In this example, runs with PBEsol in GPAW 26.7.0 are made at different settings of strain along [001] under uniaxial stress until the volume per atom of MnFe2 (C2/m) lies within 0.02 Å³ of 10.34 Å³. Only the settings -2.4, -1.2, 0, +1.2 and +2.4 % can be computed.

At 0 %, the starting point, the result is 10.50 Å³. So far the value is too high. It is known that stretching a crystal usually gives it more volume. The search therefore moves to -2.4 %, with the result 10.34 Å³. The target is reached within the tolerance after two runs, and the search ends here.